The aim is to find the strain along [001] under uniaxial stress at which LaB6 (Pm-3m) has a volume per atom of 10.278 Å³, within 0.010 Å³. Each run is an r2SCAN calculation in GPAW 26.7.0. Runs are possible at -1.5, -0.75, 0, +0.75 and +1.5 % only.

Run 1, at -0.75 %: 10.142 Å³. The current value is too low. Since stretching a crystal usually gives it more volume, the next run uses 0 %, which gives 10.211 Å³. From the last two runs, a linear estimate gives roughly +0.73 %. The closest setting that can be used is +0.75 %. It yields 10.281 Å³. That meets the target of 10.278 Å³. Search complete.